For W5Mo2 (Fmmm), we searched for the strain along [010] under uniaxial stress at which the density equals 16.39 g/cm³ to within 0.01 g/cm³, using r2SCAN as implemented in the unnamed plane-wave code. Only the settings 0, +1.2, +2.4 and +3.6 % are accessible in these calculations.

The first run, at 0 %, gives 16.65 g/cm³.

Our value is too high. We know that stretching a crystal usually lowers its density, so the next setting to try is +1.2 %, and it yields 16.56 g/cm³.

The linear estimate based on the last two runs is about +3.5 %. At +3.6 %, the nearest setting available, the result is 16.38 g/cm³.

With this, the target of 16.39 g/cm³ is met within the tolerance, and the search is finished after three runs.